### Finding the pressure that gives Sr2TiSnO6 (P4/mmm) a chosen band gap

The aim here is a band gap of 2.29 eV for Sr2TiSnO6 (P4/mmm), to within 0.01 eV, by adjusting the pressure. Each trial is a calculation with PBE+U in the unnamed code. It helps to keep in mind that the calculations cover just 0, 2, 4 and 8 GPa, and nothing beyond these settings.

At 8 GPa, the starting point, the result is 2.51 eV. The first run already used a setting at one end of the available range, and its result came out too high. That leaves only settings on one side to try, so the next run uses 2 GPa. It gives 2.42 eV. The result has moved toward the target but has not reached it, so we continue to 0 GPa and get 2.30 eV. The target of 2.29 eV has now been reached closely enough, and the search finishes after three runs.